The question is which pressure gives GaN (wurtzite) a mean nearest-neighbour distance of 1.956 Å, within a tolerance of 0.001 Å. Each step is a calculation with MACE-MPA-0, carried out in MACE. Because runs can only be performed at 0, 1.5, 3, 4.5 and 6 GPa, the question comes down to choosing among these settings.

At 0 GPa, the opening run comes out at 1.962 Å. So far the result is too high. Physics offers a guide here: pressure usually brings the atoms closer together. Following that hint, the next run uses 3 GPa and yields 1.950 Å.

A linear estimate from the last two runs points to roughly 1.5 GPa, so the next run uses the nearest available setting, 1.5 GPa, and yields 1.956 Å. The result sits close enough to the target to count as a hit, and the search finishes after three runs.

The table below lists every run described above, in the order in which it was carried out.

| pressure (GPa) | mean nearest-neighbour distance (Å) |
|---|---|
| 0 | 1.962 |
| 3 | 1.950 |
| 1.5 | 1.956 |